The aim is to find, among 10 crystals that contain iron, one with a net spin moment per atom of 0.415 μB, to within 0.060 μB. The net spin moment per atom is calculated with revPBE in GPAW 26.7.0, one candidate at a time. The crystal structures had been relaxed beforehand with PBEsol.

The density of states near the Fermi level of each candidate, from earlier calculations, is listed below.

\begin{tabular}{lr}
\hline
candidate & DOS within 0.2 eV of the Fermi level (states/eV per atom) \\
\hline
Fe3CoNiPt (P4mm) & 0.91 \\
FeCo3 (P4/mmm) & 1.03 \\
FePb (P2\_13) & 1.11 \\
LaScFe4 (F-43m) & 1.08 \\
Fe4Si3Sn (R3) & 0.83 \\
FeNiB8 (C2/m) & 0.48 \\
Sr2FeCuO6 (Fm-3m) & 0.42 \\
Zn4Fe3 (C2/m) & 0.55 \\
Fe3NiPt (P4mm) & 0.80 \\
Fe3SbO6 (R3) & 0.73 \\
\hline
\end{tabular}

In crystals that contain iron, as earlier results show, a larger net spin moment per atom mostly accompanies a higher density of states near the Fermi level. The search uses this as a guide.

A first calculation, for FeNiB8, gives 0.079 μB. The result falls short, so a higher density of states near the Fermi level is tried: Fe3SbO6, at 0.73 states/eV per atom, gives 0.389 μB. Fe3SbO6 meets the target with 0.389 μB, after two runs.